Selecting a crystal by elastic constant C33 from a set of crystals that contain lead

We want to find, among 9 crystals that contain lead, a crystal with an elastic constant C33 of 181 GPa, allowing 10 GPa either way. The elastic constant C33 is calculated one candidate after another with MACE-MPA-0 in MACE 0.3.16. The table below lists, for each candidate, the volume per atom obtained in earlier calculations.

```
candidate  structure  volume per atom (Å³)
PbBiSbO6        P312                16.086
CaZr2Pb2      P4/nmm                28.762
NiPb3P4        I-42m                26.089
SiPbC2          P3m1                14.541
TiRuPb2O6     P4/mmm                12.682
Zr4ZnPbC2      P-6m2                17.843
Ba2TaPbO6     P4/mmm                16.160
CaNb2PbO6     P4/mmm                13.479
GePbO4        I4_1md                12.261
```

For crystals that contain lead, earlier results indicate that volume per atom and elastic constant C33 mostly run against each other. A larger volume per atom tends to mean a smaller value of elastic constant C33, and we let this steer the search.

For GePbO4, our first candidate, the result is 372 GPa. This is too high, so we turn to a crystal with a larger volume per atom: Zr4ZnPbC2, whose volume per atom is 17.843 Å³. It gives 149 GPa. Joining the last two results by a straight line, we expect the target near a volume per atom of 17.042 Å³. The closest remaining candidate is Ba2TaPbO6, at 16.160 Å³, which yields 188 GPa. With this result the search ends, since the crystal matches the target of 181 GPa.